This section searches 10 crystals of three elements for a shear modulus of 77.6 GPa, within 3.0 GPa. Each candidate is calculated in turn with vdW-DF-C09 in SIESTA 5.4.2. Earlier calculations give the mean nearest-neighbour distance for every candidate. They are listed below.

| candidate | structure | mean nearest-neighbour distance (Å) |
|---|---|---|
| LiMg2Ga | Heusler | 2.881 |
| LuGaO3 | cubic perovskite | 2.052 |
| AlPSe4 | I-4 | 2.296 |
| MoSnS4 | P-6m2 | 2.518 |
| ZnSiN2 | R3m | 1.788 |
| YGaO3 | cubic perovskite | 2.063 |
| Ag2PbS2 | P-3m1 | 2.693 |
| NbSn3S8 | P-3m1 | 2.539 |
| GaBP2 | P3m1 | 2.096 |
| HfNF | half-Heusler | 2.223 |

Among crystals of three elements, a larger mean nearest-neighbour distance mostly goes with a lower shear modulus. The search uses this to pick candidates.

NbSn3S8 is calculated first. It gives 23.5 GPa. This is below the target. The next crystal is LuGaO3, whose mean nearest-neighbour distance of 2.052 Å is smaller. It gives 106.5 GPa. A straight line through the last two results puts the target at a mean nearest-neighbour distance of about 2.222 Å. Among the remaining candidates, HfNF comes nearest, at 2.223 Å. It gives 52.6 GPa. By a straight line through the last two points, the target lies near a mean nearest-neighbour distance of 2.144 Å. Of the candidates left, GaBP2 is closest, with 2.096 Å. It yields 77.7 GPa. The tolerance is met. The search ends after four runs.